**Screening crystals of space group P2/m that contain selenium for a given lattice parameter b**

Among 11 crystals of space group P2/m that contain selenium, one with a lattice parameter b of 3.8805 Å, within 0.0300 Å, is sought. Calculations use PBEsol in GPAW, for one candidate at a time. The mean atomic mass of each candidate is already known. The table lists it.

| candidate | mean atomic mass (u) |
|---|---|
| FeSeS | 56 |
| Pb4Te2SeS | 149 |
| GaInTl2Se4 | 114 |
| Pb8Se5S3 | 134 |
| Sn4Te2SeS | 105 |
| PdPtTe2Se2 | 119 |
| Zn4Te2SeS | 78 |
| Ge8Se5S3 | 67 |
| CsLuSeS | 105 |
| Ge4Te2SeS | 82 |
| MnGaSe2Cl | 64 |

In earlier results for crystals of space group P2/m that contain selenium, the mean atomic mass and the lattice parameter b mostly rise together. A higher mean atomic mass thus points to a larger lattice parameter b. This guides the choice.

Ge4Te2SeS is calculated first. It gives 4.0180 Å.

This is too high. So a crystal with a lower mean atomic mass is next: Ge8Se5S3, with a mean atomic mass of 67 u. It gives 3.8691 Å.

This meets the target of 3.8805 Å, so the search ends here.